For ZrBr3 (P6_3/mcm), the question is which biaxial strain in the (11-20) plane gives a volume per atom of 30.91 Å³, within 0.06 Å³. Calculations with PBE+D3(BJ), run in VASP 6.6.1, are used to answer it. Keep in mind that runs exist only for 0, +0.8, +1.6 and +2.4 %, so the answer must be one of these settings.

The first run, at +0.8 %, gives 30.55 Å³. The value so far is too low. Since stretching a crystal usually gives it more volume, the next setting to try is +2.4 %, which gives 31.34 Å³. A straight line through the last two runs reaches the target at about +1.53 %. The nearest available setting is +1.6 %, which gives 30.94 Å³. This is within the tolerance, so the search ends here.